# Choosing the strain along [100] under uniaxial stress that gives Cs2Sn4Br5Cl5 (Cm) its target density

The density of Cs2Sn4Br5Cl5 (Cm) is to be brought to 3.82 g/cm³, within 0.01 g/cm³, by choosing the strain along [100] under uniaxial stress. Each run is a PBE calculation in CP2K 2026.2. We may carry out runs at -2.4, -1.2, 0, +1.2 and +2.4 % and at no intermediate or additional settings.

At 0 % the result is 3.76 g/cm³. At present the value is too low. It is known that stretching a crystal usually lowers its density, so the search moves to −1.2 %. This gives 3.79 g/cm³. A straight line through the last two runs reaches the target at about −2.4 %. The nearest available setting is −2.4 %, which gives 3.82 g/cm³. The result agrees with the target of 3.82 g/cm³ within the tolerance, so no further runs are needed.